Among 13 crystals of space group P-4m2 that contain selenium, we look for a minimum direct gap of 2.71 eV within 0.10 eV. Candidates are run one after another, with HSE06 in VASP 6.6.1. Geometries were taken from an earlier relaxation with r2SCAN. Each candidate's mean atomic mass is given here:

```
candidate    mean atomic mass (u)
Pb2SeS                      131.4
Al3AuAs2Se2                  73.2
Cd2SeS                       84.0
LiAl3As2Se2                  49.5
Be2SeS                       32.3
Al3CuP2Se2                   45.5
Sr2CdSe2F2                   69.1
Ca2SeS                       47.8
Be2TeSe                      56.1
Cd4Te3Se                    113.9
Mg2SeS                       39.9
In3CuSb2Se2                 101.2
InCuSe2                      84.1
```

Among crystals of space group P-4m2 that contain selenium, mean atomic mass and minimum direct gap mostly move in opposite directions: a higher mean atomic mass tends to mean a smaller minimum direct gap. This guides our choice.

1. The first candidate is Pb2SeS. Its minimum direct gap comes out as 1.48 eV.
2. Too low. Next is Cd4Te3Se, whose mean atomic mass is lower, at 113.9 u. The result is 1.43 eV.
3. Against the rule of thumb, Cd4Te3Se moves away from the target. The mean atomic mass is not all that matters. Since the result is too low, the next candidate has a lower mean atomic mass: Cd2SeS, at 84.0 u, giving 1.75 eV.
4. Since the result is too low, the next candidate has a lower mean atomic mass: Be2TeSe, at 56.1 u, giving 2.65 eV.

That is the crystal we were after. The search ends.